Target: a volume per atom of 9.914 Å³ for ScNbO4 (P-4m2), to within 0.040 Å³, by varying the pressure. Calculations were done with PBE in Quantum ESPRESSO. Calculations can only be run at the following settings: 0, 5, 10, 15 and 20 GPa.

Starting at 0 GPa, we obtain 10.794 Å³. So far the result is too high, and pressure lowers the volume per atom. That points to 5 GPa, which gives 10.484 Å³. From the last two runs, a linear estimate gives roughly 14.2 GPa. The run at 15 GPa, the closest available, yields 9.999 Å³. Since the last step did not go far enough, we went on to 20 GPa. It gives 9.799 Å³. The target of 9.914 Å³ is bracketed by 15 GPa and 20 GPa, which sit next to each other among the settings. Neither result is within the tolerance. 15 GPa is the nearer, at 9.999 Å³, and a straight line between the two reaches the target at about 17.1 GPa.